My question here is simple: what pressure brings the volume per atom of Ba2CuAuAs2 (P-6m2) to 24.207 Å³, give or take 0.100 Å³? To find out, I ran r2SCAN calculations in GPAW 26.7.0. I could only run the calculations at 0, 2, 4, 6 and 8 GPa, so the answer has to come from those settings.

My first run, at 8 GPa, gives 23.898 Å³. So far the value was too low. It is well established that pressure lowers the volume per atom, so the next setting to try was 4 GPa, and it gave 25.122 Å³. 4 GPa and 8 GPa lie on either side of the target, so 6 GPa is the natural next step. It gives 24.473 Å³. Here the search comes up empty. The results for 6 GPa and 8 GPa, two neighbouring settings, lie on either side of the target of 24.207 Å³, but both fall outside the tolerance. 6 GPa is the closer, giving 24.473 Å³, and a straight line between the two reaches the target near 6.9 GPa.